### Matching a wanted maximum atomic spin moment within films with (001) faces that contain germanium

Among 8 films with (001) faces that contain germanium, one with a maximum atomic spin moment of 2.0 μB (tolerance 0.1 μB) is sought. Each candidate is calculated separately, PBE in GPAW. Known mean nearest-neighbour distances of the candidates, from earlier calculations:

```
candidate      crystal structure    film  mean nearest-neighbour distance (Å)
Fe2SiGe(001)                P2_1   4.6 Å                                2.346
MnGe(001)                  P2_13   4.8 Å                                2.453
MnNi2Ge2(001)               Cmcm  14.9 Å                                2.390
CoGe(001)                  P2_13   9.3 Å                                2.366
MnGaGe(001)               P4/nmm   5.9 Å                                2.639
CrGeTe2(001)                Pnnm   8.2 Å                                2.755
FeMoGe2(001)                P2_1   9.8 Å                                2.403
FeGe(001)                  P2_13   7.0 Å                                2.393
```

In earlier results for films with (001) faces that contain germanium, mean nearest-neighbour distance and maximum atomic spin moment mostly rise together: a larger mean nearest-neighbour distance goes with a larger maximum atomic spin moment. The next candidate is chosen on that basis.

Starting with CrGeTe2(001): 3.4 μB.

Above target. Next is MnGe(001), with a smaller mean nearest-neighbour distance of 2.453 Å: 2.7 μB.

To bring the value down, Fe2SiGe(001) is chosen for its smaller mean nearest-neighbour distance (2.346 Å). Result: 2.0 μB.

This crystal matches the target within the tolerance, which ends the search after three runs.